To find the biaxial strain in the (100) plane that gives Hg3Bi2S2Cl8 (C2/m) a density of 5.626 g/cm³ within 0.008 g/cm³, I ran a series of PET-MAD-S 1.6+D3(BJ) calculations with UPET. Only a fixed set of settings could be run, namely -0.8, 0, +0.8 and +1.6 %.

The starting point was +1.6 %, where the value came out as 5.572 g/cm³.
It is known that stretching a crystal usually lowers its density. Because the current value was too low, this pointed to 0 % as the next setting, and the run there gave 5.678 g/cm³.
A straight line through the last two runs reaches the target at about +0.78 %. The nearest available setting is +0.8 %, and it gave 5.625 g/cm³.
Since this value lies within the tolerance, no further runs were needed, and the search took three runs in total.